Search for the share of Ni replaced by In that brings the lattice parameter a of Ni (fcc) to 3.46 Å, within 0.01 Å, using LDA calculations in Quantum ESPRESSO. Calculations are limited to the settings 0, 3.7, 6.25 and 12.5 %.

Run 1, at 0 %, gives 3.42 Å.

A value below the target at the end of the range leaves only one direction open. The run with 6.25 % comes next and gives 3.48 Å.

From a linear estimate the target lies at about 4.2 %. The run at 3.7 %, as near as is available, gives 3.46 Å.

This is close enough to 3.46 Å, so the search ends here, after three runs.

Each of the runs above appears in the following table, in chronological order.

| share replaced (%) | a (Å) |
|---|---|
| 0 | 3.42 |
| 6.25 | 3.48 |
| 3.7 | 3.46 |